The target is a density of 5.6 g/cm³, within 0.2 g/cm³. There are 12 crystals that contain lithium to choose from. Candidates are calculated one by one, using PBEsol in VASP.

The table lists the mean atomic mass of each candidate. These values are already known.

```
candidate           mean atomic mass (u)
LiCu7O4 (P2/m)                        43
Li2Mg2BiAs (P-4m2)                    58
Li6SbAs (Amm2)                        30
LiMgP (Pnma)                          21
LiPdSn2 (Heusler)                     88
LiCoNiGe (F-43m)                      49
LiTaNbInN4 (I-4m2)                    56
Ca3Li3SbAsP (P-6)                     41
LiHf2InO6 (R3)                        57
LiAlAu2 (Heusler)                    107
Li2VNiS4 (C2/m)                       31
Li4GaIn2As (R-3m)                     50
```

Among crystals that contain lithium, a higher mean atomic mass mostly goes with a higher density. Earlier results show this. We use it to pick the next candidate.

The search begins with LiMgP. The density is 1.9 g/cm³. Too low. The next candidate needs a higher mean atomic mass. That is LiCoNiGe, at 49 u. Its result is 7.6 g/cm³. A straight line through the last two results puts the target at a mean atomic mass of about 39 u. Among the crystals left, Ca3Li3SbAsP comes nearest, at 41 u. It gives 3.2 g/cm³. The last two results define a straight line. That line meets the target at a mean atomic mass near 45 u. So LiCu7O4 is next, at 43 u. It yields 5.7 g/cm³. This is the crystal we were looking for.